Which strain along [0001] under uniaxial stress brings the density of NaY2FeO6 (R-3) to 4.92 g/cm³ within 0.01 g/cm³? PBEsol runs in GPAW decide it. Settings other than -1.5, 0, +1.5 and +3 % cannot be run.

Start at +1.5 %, giving 4.94 g/cm³.

Value too high. Because stretching a crystal usually lowers its density, the search moves to +3 %. Result: 4.88 g/cm³. No match. The target of 4.92 g/cm³ sits between the results for the adjacent settings +1.5 % and +3 %, both outside tolerance. +1.5 % is closest with 4.94 g/cm³. A straight line between the two results meets the target at roughly +2.0 %.